Calculations at the SevenNet-0+D3(BJ) level in SevenNet are used here to find, one by one, which of 13 nitrogen-doped crystals has a substitution energy of 5.08 eV, within 0.05 eV.

Listed here is change in volume per atom for the candidates, as found in earlier calculations.

| candidate | crystal structure | defect | change in volume (%) |
|---|---|---|---|
| TiO2 | P4_2/mnm | N-doped, −1.2% biaxial strain in the (001) plane, cell of 24 atoms | 0.5 |
| Sr2HfTiO6 | I4/m | N-doped, cell of 30 atoms | 0.6 |
| MgSiO3 | C2/m | N-doped, cell of 30 atoms | 1.4 |
| CaSeO4 | I4_1/a | N-doped, cell of 24 atoms | 0.8 |
| Ba3Sr3P4O16 | C2/m | N-doped, cell of 26 atoms | 1.2 |
| NaTi2BiO6 | C2/m | N-doped, cell of 30 atoms | -1.5 |
| TiSi2O6 | C2 | N-doped, cell of 36 atoms | 0.6 |
| NaLiNb2O6 | R3 | N-doped, cell of 40 atoms | 0.5 |
| PbO2 | Pbcn | N-doped, cell of 24 atoms | 0.2 |
| MgZnO2 | R-3m | N-doped, −1.5% biaxial strain in the (0001) plane, cell of 52 atoms | -0.1 |
| ScTa2AlO8 | Imm2 | N-doped, cell of 36 atoms | 0.7 |
| La5YO9 | Cm | N-doped, cell of 30 atoms | 0.6 |
| HfO2 | P4_2/mnm | N-doped, cell of 24 atoms | 0.9 |

For nitrogen-doped crystals, earlier results indicate that substitution energy is mostly higher where change in volume per atom is larger. The search uses this to pick candidates.

1. The search begins with N-doped NaLiNb2O6, which gives 4.94 eV.
2. Too low. Next is N-doped ScTa2AlO8, whose change in volume per atom of 0.7 % is larger, with a result of 5.06 eV.

That matches 5.08 eV closely enough, so the search stops after two runs.